**Which of the crystals that contain arsenic has the wanted Fermi velocity**

Which of 10 crystals that contain arsenic has a Fermi velocity of 5.7 ×10⁵ m/s, within 0.2 ×10⁵ m/s? Calculations in VASP 6.6.1 with optB88-vdW answer this, one candidate after another.

Earlier calculations give the volume per atom of each candidate. The table lists them.

| candidate | volume per atom (Å³) |
|---|---|
| LiRh2As (Heusler) | 13.1 |
| InAs (NiAs type) | 24.3 |
| ScGaAs2 (R-3m) | 20.5 |
| InAs (rock salt) | 23.9 |
| Fe3As (Cu3Au type) | 12.5 |
| AlAsPN (Pmm2) | 16.1 |
| MnAs (NiAs type) | 15.8 |
| ZnPtAs2 (R3m) | 22.6 |
| MnAs (zinc blende) | 22.0 |
| ZnRuAs2 (R3m) | 22.0 |

Earlier results for crystals that contain arsenic help here. In them, volume per atom and Fermi velocity mostly increase together. The choice of candidate follows from this.

Fe3As is the first candidate. It gives a Fermi velocity of 2.9 ×10⁵ m/s.

This is below the target. A larger volume per atom should help. MnAs (zinc blende) has a volume per atom of 22.0 Å³, and its result is 4.5 ×10⁵ m/s.

The result is too low. The search moves to a larger volume per atom. The next candidate is InAs (NiAs type), at 24.3 Å³. It yields 7.3 ×10⁵ m/s.

A linear estimate from the last two results points to a volume per atom of about 23.0 Å³. The closest remaining candidate is ZnPtAs2, with 22.6 Å³. Its result is 5.6 ×10⁵ m/s.

The result lies within the tolerance. So this is the crystal sought.